At which biaxial strain in the (001) plane does the in-plane stress of Si5Sn2Pb (Cmm2) attain 1.8 GPa, within a tolerance of 0.2 GPa? This question is addressed by PET-OMat-S calculations in UPET 0.3.1. In the present work, only the settings -2, -1, +1 and +2 % were accessible to calculation.

The search starts at -1 % and returns -0.8 GPa. The value obtained so far is too low. Since more stretching needs more tensile stress, the next run used +2 %, which gave 1.7 GPa. This value lies within the tolerance, and the search therefore ends after two runs.